Which of 9 films with (0001) faces has a surface energy of 1.2 J/m², within 0.1 J/m²? We calculated the surface energy for one candidate at a time with LDA in the unnamed code.

For each candidate, the mean nearest-neighbour distance from earlier calculations is as follows:

| candidate | crystal structure | film | mean nearest-neighbour distance (Å) |
|---|---|---|---|
| Ag(0001) | P6_3/mmc | 4.7 Å | 2.80 |
| Ru3Mo(0001) | P6_3/mmc | 6.4 Å | 2.57 |
| ScInO3(0001) | R-3 | 14.2 Å | 2.04 |
| Ti2O3(0001) | R-3c | 6.9 Å | 1.89 |
| InMo3Se3(0001) | P6_3/m | 11.1 Å | 2.62 |
| Te(0001) | P3_121 | 10.0 Å | 2.79 |
| Co(0001) | hcp | 6.0 Å | 2.38 |
| MoSn2(0001) | P6_222 | 7.4 Å | 2.77 |
| GeO2(0001) | P3_121 | 5.6 Å | 1.69 |

Going by earlier results for films with (0001) faces, candidates with a larger mean nearest-neighbour distance should mostly have a lower surface energy, so the choice is made on that basis.

1. The first candidate is Co(0001), with a surface energy of 2.8 J/m².
2. The value is too high, so the next candidate, Ag(0001), has a larger mean nearest-neighbour distance (2.80 Å). It yields 1.2 J/m².

This crystal matches the target of 1.2 J/m², and the search stops.